# Search among crystals that contain germanium for a crystal with the wanted band gap

The goal is a band gap of 3.812 eV, with a tolerance of 0.200 eV. We go through 13 crystals that contain germanium one at a time and calculate the band gap with PBE in Quantum ESPRESSO. The crystal structures come from a prior relaxation with PBEsol.

For all candidates, the mean atomic mass is available beforehand, as listed below.

| candidate | structure | mean atomic mass (u) |
|---|---|---|
| GeO2 | P3_121 | 34.9 |
| NiPdGe2 | Pmn2_1 | 77.6 |
| ZrSi4Ge5 | I-4m2 | 56.7 |
| In2SiGeO7 | Cm | 40.2 |
| Mo3Ge5Sn2 | I-4m2 | 88.8 |
| ZnGeN2 | P3m1 | 41.5 |
| Ir4SiGe | R-3m | 144.9 |
| SiGeSnPbO8 | P2 | 46.2 |
| Si4GeSnO12 | C2 | 27.5 |
| GeO2 | I4_1/amd | 34.9 |
| Si4Ge5Sn | I-4m2 | 59.4 |
| TaV3Si3Ge | Pmm2 | 61.3 |
| HfGeO4 | P2_1/m | 52.5 |

The search draws on earlier results for crystals that contain germanium, which show that a higher mean atomic mass mostly comes with a smaller band gap.

For the first candidate, GeO2 (P3_121), the calculation yields a band gap of 3.479 eV.

Too low, so we turn to Si4GeSnO12, whose mean atomic mass of 27.5 u is lower. It gives 3.776 eV.

That identifies the crystal in question, which ends the search after two runs.